# Finding the share of Br replaced by Cl at which LaBr3 (P6_3/m) reaches a target maximum zone-centre vibration frequency

The task is to tune the share of Br replaced by Cl for LaBr3 (P6_3/m) until its maximum zone-centre vibration frequency is 251.60 cm⁻¹, give or take 4.00 cm⁻¹. Each run is a PBEsol calculation in VASP 6.6.1. The available settings are 0, 16.7, 66.7, 83.3 and 100 %. No other values can be run.

At 16.7 %, the first run gives 189.85 cm⁻¹. The value is too low. We do not yet know the direction, so we try 0 %. This gives 156.37 cm⁻¹. Draw a straight line through the last two points. It hits the target near 48 %. The next run is at 66.7 % and gives 235.86 cm⁻¹.

The linear estimate from the last two runs is about 80 %. We take 83.3 %, the closest available setting. The result is 242.26 cm⁻¹. Not far enough yet. The next run goes on to 100 %. It gives 251.77 cm⁻¹. This is within the tolerance. The search ends after five runs. Between the runs, an interpolation puts exactly 251.60 cm⁻¹ at about 99.7 %.

All runs so far are collected in the table below, in order.

```
share replaced (%)  max. vibration at Γ (cm⁻¹)
16.7                                    189.85
0                                       156.37
66.7                                    235.86
83.3                                    242.26
100                                     251.77
```